# Setting the pressure to reach a target density in GeSb2Te2Se2 (Imm2)

We sought the pressure at which the density of GeSb2Te2Se2 (Imm2) reaches 5.89 g/cm³, within 0.01 g/cm³. The density was calculated with PET-MAD-S 1.6 in UPET 0.3.1. Only 0, 0.5, 1 and 2 GPa are available as settings for the runs.

The first run, at 0 GPa, gives 5.73 g/cm³. It is known that pressure raises the density. The result so far was too low, so the next setting was 0.5 GPa. This gave 5.81 g/cm³. A straight line through the last two runs points to about 1.00 GPa. The run at 1 GPa, the nearest setting, gives 5.89 g/cm³. The target was 5.89 g/cm³, and this result is within the tolerance. The search ended after three runs.